# Crystals that contain aluminium screened for elastic constant C33

Among 12 crystals that contain aluminium, I searched for one with an elastic constant C33 of 406.9 GPa, within 8.0 GPa. The calculations used PET-OMat-S in UPET, one candidate per run.

I looked up the volume per atom for each candidate in earlier calculations. The table below lists them.

| candidate | volume per atom (Å³) |
|---|---|
| TiAl2Pd3 (P-3m1) | 15.055 |
| Al6PN5 (P3m1) | 11.884 |
| AlB3As2N2 (R3m) | 11.199 |
| Sc2Ta2Al3 (P6/mmm) | 18.363 |
| Ti2AlN (P6_3/mmc) | 13.266 |
| Nb8AlNi2Si (P422) | 16.483 |
| AlSb2P3 (P-3m1) | 20.317 |
| Al3NiCuRu (P4mm) | 12.990 |
| Ti2Al5Co (P4/mmm) | 14.889 |
| Al5As3P2 (I-4m2) | 22.427 |
| Al2NiCu4Ag (R3m) | 12.966 |
| AlGaAg (R-3m) | 19.475 |

For crystals that contain aluminium, earlier results link the two properties in opposite directions. Those with a larger volume per atom mostly have a lower elastic constant C33. I picked candidates on that basis.

I started with Al3NiCuRu, which gives 205.2 GPa.

The result is below the target. I moved to a crystal with a smaller volume per atom, Al6PN5 with 11.884 Å³. It comes out at 311.4 GPa.

That is too low. So the next candidate has a smaller volume per atom: AlB3As2N2, at 11.199 Å³. It gives 408.5 GPa.

So this is the crystal that meets 406.9 GPa.